Our question is which of 10 films with (010) faces that contain arsenic has a surface energy of 0.612 J/m², allowing a tolerance of 0.010 J/m². We calculate the surface energy with PBEsol in VASP, one candidate after another.

Earlier calculations have already provided the mean nearest-neighbour distance for every candidate, as shown in the table below.

```
candidate          crystal structure    film  mean nearest-neighbour distance (Å)
Ga3In2As5(010)                    Cm   8.2 Å                               2.4774
AlGa3InAs5(010)                 Imm2   6.1 Å                               2.4753
In3SbAsP(010)                     Cm   6.5 Å                               2.6056
GaIn2Sb2As(010)                 Imm2  11.4 Å                               2.7519
Al2GaAs2P(010)                  Imm2  11.9 Å                               2.3907
GaInAsP(010)                      Pm  10.2 Å                               2.4167
Al2AsN(010)                       Cm   7.1 Å                               1.9902
GaIn2As3(010)                     Cc   6.3 Å                               2.5042
Al2Ga3Sb3As2(010)                 Cm   8.4 Å                               2.5057
GaNi2As(010)                  Pmc2_1   5.7 Å                               2.2837
```

A helpful pattern comes from earlier results for films with (010) faces that contain arsenic: when the mean nearest-neighbour distance is larger, the surface energy is mostly lower. We use this to decide where to look. The first candidate is GaNi2As(010), and the calculation gives a surface energy of 1.568 J/m². Since the result is too high, the next candidate should have a larger mean nearest-neighbour distance. GaIn2Sb2As(010), at 2.7519 Å, gives 0.361 J/m². From a linear estimate based on the last two results, the target lies at a mean nearest-neighbour distance of about 2.6545 Å. Among those left, In3SbAsP(010) is nearest (2.6056 Å) and gives 0.558 J/m². A linear estimate from the last two results gives a mean nearest-neighbour distance of about 2.5655 Å. The closest remaining candidate is Al2Ga3Sb3As2(010), at 2.5057 Å. The result is 0.618 J/m². So this is the crystal we were looking for, with a result close enough to 0.612 J/m². The search took four runs.